This section looks for a Young's modulus of 232 GPa, to within 7 GPa, among 11 crystals that contain barium. The Young's modulus of each candidate is computed separately with MACE-MPA-0 in MACE.

The formation energy of each candidate, known from earlier calculations, is listed below.

| candidate | formation energy (eV/atom) |
|---|---|
| Ba2TiRuO6 (Fm-3m) | -2.57 |
| BaMgSe2 (R-3m) | -1.55 |
| KBaNaSnO4 (P-1) | -1.89 |
| Ba4NbInO8 (C2/m) | -2.70 |
| BaSn2PbO6 (Pmm2) | -1.93 |
| BaMgPt6O8 (Pm-3) | -1.06 |
| Ba3P (P6_3/mcm) | -0.57 |
| Ba2TaIrO6 (P4/mmm) | -2.44 |
| Ba2Hf2S5O (I4/mmm) | -2.08 |
| BaSc2B2O7 (R32) | -3.13 |
| Ba3ZrHf2O9 (P-3m1) | -3.48 |

The choice is guided by earlier results for crystals that contain barium, in which a higher formation energy mostly coincides with a lower Young's modulus.

The first candidate is BaSn2PbO6, with a Young's modulus of 183 GPa. Below the target, the search moves to a lower formation energy and takes Ba2TaIrO6 (-2.44 eV/atom). This gives 189 GPa. The result falls short of the target. The next candidate therefore has a lower formation energy: BaSc2B2O7 (-3.13 eV/atom), which gives 52 GPa. Against the rule of thumb, the value for BaSc2B2O7 departs from the target. The formation energy is therefore only a partial guide, and the search continues. Being below the target, this calls for a lower formation energy. Ba3ZrHf2O9, at -3.48 eV/atom, gives 232 GPa. The crystal matches the target value 232 GPa within the tolerance, which ends the search.